## Screening crystals of space group C2/m by shear modulus

The question: which of 11 crystals of space group C2/m has a shear modulus of 32.7 GPa, within 5.0 GPa? We calculate the shear modulus with PET-OMat-S in UPET 0.3.1, one candidate at a time. Earlier calculations give us the mean nearest-neighbour distance of every candidate, listed below.

```
candidate   mean nearest-neighbour distance (Å)
Sc4GaN5                                   2.221
Mg3Te2S                                   2.794
TaNb3C4                                   2.237
MnCdS2                                    2.646
ZrTi2CrC4                                 2.144
Ta4NbCrC4                                 2.155
Ni2Mo3                                    2.551
Li3Co2NiO6                                1.957
Mn3Ga2Fe3                                 2.524
Na2HfCoO4                                 2.181
FeNi7                                     2.480
```

Earlier results for crystals of space group C2/m show that those with a larger mean nearest-neighbour distance mostly have a lower shear modulus. We use this to guide the choice.

1. Starting with Li3Co2NiO6, we get 63.1 GPa.
2. That is too high, so next we take a crystal with a larger mean nearest-neighbour distance: ZrTi2CrC4, whose mean nearest-neighbour distance is 2.144 Å. It gives 145.8 GPa.
3. For ZrTi2CrC4, the value went the wrong way despite the rule of thumb. Clearly the mean nearest-neighbour distance does not decide everything, and the search continues. Since the result is above the target, we pick Mg3Te2S, with a larger mean nearest-neighbour distance of 2.794 Å. Result: 32.5 GPa.

This crystal meets the target, and we stop after three runs.